A crystal with the wanted substitution energy among ruthenium-doped crystals

Target: a substitution energy of 7.68 eV, within 0.30 eV, among 8 ruthenium-doped crystals. Each candidate is calculated separately with PBEsol in the unnamed code.

We already have the distance to the site's neighbours for all candidates from earlier calculations:

| candidate | crystal structure | defect | mean distance to neighbours (Å) |
|---|---|---|---|
| OsMo3 | Pm-3n | Ru-doped, cell of 32 atoms | 2.7620 |
| MgTa2O6 | P4_2/mnm | Ru-doped, cell of 36 atoms | 1.9502 |
| Cu2ZnSnS4 | I-42m | Ru-doped, cell of 40 atoms | 2.2339 |
| InP | zinc blende | Ru-doped, cell of 32 atoms | 2.2584 |
| BaSr2Ti3O9 | P-3m1 | Ru-doped, cell of 30 atoms | 1.9600 |
| TiBr3 | – | Ru-doped, sheet, cell of 32 atoms | 2.4970 |
| YTaO4 | P2/c | Ru-doped, cell of 24 atoms | 1.9708 |
| MnFe2Si | Heusler | Ru-doped, cell of 32 atoms | 2.4554 |

Past results on ruthenium-doped crystals point one way. A larger distance to the site's neighbours usually comes with a lower substitution energy, and that helps decide what to try. Starting with Ru-doped BaSr2Ti3O9, the calculated substitution energy is 6.69 eV. Too low. Going to a smaller distance to the site's neighbours, I picked Ru-doped MgTa2O6 (1.9502 Å), which gives 7.47 eV. This result fits, so this crystal is the answer and the search ends.